Which of 16 crystals of three elements has a minimum direct gap of 2.31 eV, within 0.10 eV? To answer this, the minimum direct gap is calculated for one candidate at a time with PBEsol in VASP 6.6.1.

Previous calculations give the mean nearest-neighbour distance for each of the candidates. These values are set out in the table that follows.

\begin{tabular}{lr}
\hline
candidate & mean nearest-neighbour distance (Å) \\
\hline
Sc2Hf2O7 (Fd-3m) & 2.08 \\
Rb2PtS2 (Immm) & 2.76 \\
MgSnO3 (R32) & 2.05 \\
AlAgO2 (P6\_3/mmc) & 1.96 \\
Si5GeN8 (F-43m) & 1.83 \\
KCuS2 (Cmcm) & 2.44 \\
ScBiO3 (P3m1) & 2.21 \\
LaTaO4 (P2\_1/c) & 2.03 \\
MgIn2Se4 (I-42m) & 2.59 \\
RbAu3Se2 (P-3m1) & 2.65 \\
MgHgTe2 (R3m) & 2.80 \\
ScHO2 (Pa-3) & 1.44 \\
Si3SnO8 (R3m) & 1.63 \\
Os2Sb2O7 (Fd-3m) & 2.05 \\
Ag5Cl4F (I4/mmm) & 2.51 \\
YNiSb (half-Heusler) & 2.72 \\
\hline
\end{tabular}

Among crystals of three elements, a larger mean nearest-neighbour distance has mostly gone with a smaller minimum direct gap in earlier results, and the choice of candidates is guided by this. First, LaTaO4 is calculated, giving a minimum direct gap of 3.54 eV. This is too high, so the next candidate has a larger mean nearest-neighbour distance: KCuS2, with 2.44 Å. It gives 0.83 eV. A straight line through the last two results puts the target at a mean nearest-neighbour distance of about 2.22 Å. Of the candidates left, ScBiO3 comes closest (2.21 Å), and it gives 1.34 eV. That falls short, so the next candidate is MgSnO3, with a smaller mean nearest-neighbour distance of 2.05 Å. The calculation gives 2.35 eV. The search therefore ends here, after four runs, with this crystal as the answer.